### TaNbN (Cm): adjusting biaxial strain in the (001) plane to reach a given mean nearest-neighbour distance

Target: a mean nearest-neighbour distance of 2.1553 Å for TaNbN (Cm), to within 0.0010 Å, by varying the biaxial strain in the (001) plane. Calculations were done with PBE in SIESTA. Calculations can only be run at the following settings: -1.6, -0.8, 0, +0.8 and +1.6 %.

We started at 0 %, which gives 2.1607 Å. The current value is too high. As stretching a crystal usually moves its atoms apart, −1.6 % is the sensible next step, and it gives 2.1486 Å.

A straight line through the last two runs reaches the target at about −0.71 %. The nearest available setting is −0.8 %, which gives 2.1550 Å. Close enough to 2.1553 Å, so the search is complete.